To find a crystal among 10 crystals of space group P4mm whose Debye temperature equals 502 K within 8 K, we calculated the Debye temperature candidate by candidate using PET-OMat-S in UPET 0.3.1. The following table gives, for each candidate, the volume per atom known from earlier calculations.

```
candidate    volume per atom (Å³)
Ru4BiP                      16.33
ZrTaNb2N4                   11.24
Mg2Fe3Co3C2                 10.90
CoNi2IrSi8                  13.72
Ta2CuRu                     15.61
Ti4CoNiCu2                  13.88
FeCo3Ni3Pd                  11.54
NbW2Mo                      16.53
Ta2SeSN2                    13.55
FeNiPtW                     13.66
```

Earlier results for crystals of space group P4mm show that those with a larger volume per atom mostly have a lower Debye temperature, and this trend guided the choice among the candidates. The first candidate, Mg2Fe3Co3C2, gives a Debye temperature of 579 K. As the value lies above the target, the search continued with FeCo3Ni3Pd, which has a larger volume per atom of 11.54 Å³ and gives 428 K. A straight line through the last two results puts the target at a volume per atom of about 11.23 Å³. Of those left, ZrTaNb2N4 comes nearest (11.24 Å³), and it gives 493 K. The search does not yield a crystal with the desired properties. On the basis of the results already in hand and the rule that directed the choice of candidates, such a crystal would have a volume per atom from 10.90 Å³ to 11.24 Å³, but none of the untried candidates lies in this range. The nearest approach to it came from ZrTaNb2N4, with 493 K.